Finding the strain along [0001] under uniaxial stress that gives WSe2 (P6_3/mmc) a set minimum direct gap

Using SIESTA with LDA, we change the strain along [0001] under uniaxial stress for WSe2 (P6_3/mmc) until its minimum direct gap lies within 0.007 eV of 1.596 eV. Calculations are limited to the settings -4.5, -3, -1.5 and 0 %.

Starting point: 0 %, giving 1.635 eV. The first run used an end setting of the range and its result was too high, so only settings on one side remain. The next is -3 %, which gives 1.547 eV. From a straight line through the last two points, the target lies at about -1.3 %. At -1.5 %, the nearest available setting, the run gives 1.595 eV. That meets the target 1.596 eV within the tolerance. Search complete after three runs.